This search determines the biaxial strain in the (0001) plane that gives InN (wurtzite) a volume per atom of 16.347 Å³ within 0.040 Å³. Each run is a PBE calculation in VASP. Only the following settings can be computed: -1.2, 0, +1.2 and +2.4 %.

The initial run is at 0 %. It gives 16.092 Å³.

So far the result is too low. It is known that stretching a crystal usually gives it more volume. This points to +1.2 % as the next setting, and it gives 16.335 Å³.

This is within the tolerance, and the search ends here.